At which biaxial strain in the (001) plane does the density of CaTiO3 (cubic perovskite) come to 3.836 g/cm³, within 0.008 g/cm³? We answer this with r2SCAN calculations in the unnamed plane-wave code. Runs are available at -1, 0, +1 and +2 % and at no other setting.

At +1 %, the first calculation yields 3.894 g/cm³.

It is known that stretching a crystal usually lowers its density. As the present result is too high, the search continues with +2 % and finds 3.838 g/cm³.

The value is close enough to the target, so the search concludes after two runs.